In this part we want to find the biaxial strain in the (0001) plane at which the volume per atom of InGaZnO4 (R3m) reaches 11.396 Å³, within 0.030 Å³. To answer this we ran calculations with PBEsol in VASP. Our choice was restricted to the settings we could actually run, which were -2.4, -1.2, 0, +1.2 and +2.4 %.

The first run, at 0 %, gives 11.710 Å³. Since stretching a crystal usually gives it more volume and our value was too high, it made sense to try −1.2 % next. That run gave 11.563 Å³. A linear estimate based on the last two runs gives about −2.6 %. We ran −2.4 %, as close to that as possible, and obtained 11.410 Å³. That is within the tolerance, so the search stops here.